A value of the pressure is sought for which Ba3ZrTi2O9 (Pmm2) has a lattice parameter b of 12.00 Å, within 0.01 Å. The lattice parameter b is calculated with PBEsol using Quantum ESPRESSO 7.5. Only the settings 0, 1.5, 3 and 6 GPa can be used for runs.

The first run, at 3 GPa, gives 11.98 Å.
So far the value is too low. It is known that pressure usually shortens the lattice parameters, and the search is therefore moved to 1.5 GPa, where 12.01 Å results.
With this result inside the tolerance, the search is complete after two runs.
From interpolation between the runs, about 2.00 GPa is estimated for exactly 12.00 Å.